Selection from crystals that contain caesium on the basis of minimum direct gap

For a set of 11 crystals that contain caesium, a candidate with a minimum direct gap of 7.0 eV, within 0.2 eV, was sought. The calculations were performed with CP2K and rev-vdW-DF2, one candidate at a time. The atomic positions and cell parameters had been optimized with r2SCAN before these calculations were performed. The following table gives the known mean atomic mass for each candidate.

| candidate | structure | mean atomic mass (u) |
|---|---|---|
| Cs2YAgF6 | Fm-3m | 58 |
| Cs3RbLi2In2I12 | R3m | 113 |
| Cs3RbLi2In2F12 | R3m | 48 |
| CsLiSn4Cl10 | I422 | 61 |
| Cs2SiF6 | Fm-3m | 45 |
| Cs2PdPt2Se4 | Fmmm | 120 |
| CsYHgSe3 | Cmcm | 110 |
| CsLuBr2Cl2 | R3m | 90 |
| Cs3RbLi2In2Cl12 | R3m | 58 |
| CsTaS3 | P6_3mc | 82 |
| Cs3RbLi2In2Br12 | R3m | 84 |

Candidates were selected with the help of earlier results for crystals that contain caesium, which show that a higher mean atomic mass mostly coincides with a smaller minimum direct gap.

The calculation for CsTaS3, chosen as the first candidate, yielded 0.5 eV.

As the value was too low, Cs2SiF6 was taken next because of its lower mean atomic mass of 45 u. A value of 7.0 eV was obtained.

Agreement within the tolerance was thereby obtained, and the search among the crystals was ended after two runs.